## Locating the biaxial strain in the (001) plane at which Ta5NbSb2 (P-4m2) reaches a set strain normal to the plane

Using CP2K 2026.2 with PBE, we vary the biaxial strain in the (001) plane for Ta5NbSb2 (P-4m2) until its strain normal to the plane comes to −0.51 %, within 0.10 %. Calculations can be done at -2, -1, +1 and +2 % only, which sets the resolution of the answer.

The search begins at −1 %, which gives 0.61 %. So far the result is too high. It is known that a crystal that is stretched in a plane usually gets thinner across it. This points to +1 % as the next setting, which yields −0.56 %.

This meets the target: at +1 % the value is −0.56 %, after two runs. By interpolation, the setting for exactly −0.51 % lies near +0.91 %.